Using SevenNet-0+D3(BJ) in SevenNet, the maximum zone-centre phonon frequency without LO shift of 8 crystals that contain zinc is calculated one candidate at a time until one lies within 20.00 cm⁻¹ of 306.50 cm⁻¹. Values of the bulk modulus for all candidates were available from earlier calculations and are collected below.

<table>
<tr><th>candidate</th><th>structure</th><th>bulk modulus (GPa)</th></tr>
<tr><td>ZnGeN2</td><td>R3m</td><td>163</td></tr>
<tr><td>Mg2Zn3Cd2Se7</td><td>R3m</td><td>54</td></tr>
<tr><td>Mg2Zn2CdO5</td><td>R3m</td><td>119</td></tr>
<tr><td>Mg2Zn3Cd2S7</td><td>R3m</td><td>64</td></tr>
<tr><td>HfZn2O4</td><td>spinel</td><td>165</td></tr>
<tr><td>ZnIn2Se2S2</td><td>Cmm2</td><td>38</td></tr>
<tr><td>ZnHg2Se3</td><td>C2</td><td>32</td></tr>
<tr><td>Mg2Zn3Cd2Te7</td><td>R3m</td><td>43</td></tr>
</table>

For crystals that contain zinc, earlier results indicate that the maximum zone-centre phonon frequency without LO shift is mostly higher where the bulk modulus is higher. The choice of candidates follows this. The first candidate is Mg2Zn2CdO5, with a maximum zone-centre phonon frequency without LO shift of 613.64 cm⁻¹. The value is too high, so we turn to ZnIn2Se2S2, whose bulk modulus is lower at 38 GPa. Its result is 292.51 cm⁻¹. This result lies within the tolerance, so this crystal is the one looked for.